The task was to find a crystal with a density of states near the Fermi level of 0.14 states/eV per atom, within 0.01 states/eV per atom, among 8 crystals of space group C2/m. Calculations used LDA in CP2K 2026.2, one crystal after another. The geometries came from an earlier relaxation with rev-vdW-DF2.

The mean atomic mass was already known for every candidate. It is listed below.

\begin{tabular}{lr}
\hline
candidate & mean atomic mass (u) \\
\hline
MnPSe3 & 64.6 \\
Zn2TeSe & 84.3 \\
CrPTe3 & 93.2 \\
Hg2TeSe & 151.9 \\
MnGeO2 & 39.9 \\
ScBN2 & 20.9 \\
Cd2TeSe & 107.8 \\
BSbN2 & 40.1 \\
\hline
\end{tabular}

We relied on a trend seen in crystals of space group C2/m. Where the mean atomic mass was higher, the density of states near the Fermi level was mostly higher too. The next candidate was picked on that basis. Cd2TeSe was calculated first. The density of states near the Fermi level was 0.25 states/eV per atom. Above the target. A crystal with a lower mean atomic mass was needed. We took MnPSe3 (64.6 u), which gave 0.36 states/eV per atom. This time the rule of thumb failed. MnPSe3 was further from the target. So mean atomic mass was not all that counted, and we continued. Since the result is above the target, a crystal with a lower mean atomic mass is chosen next. This is ScBN2, whose mean atomic mass is 20.9 u, and it gives 0.13 states/eV per atom. That was within the tolerance, so this crystal was the one sought. No more crystals were tried.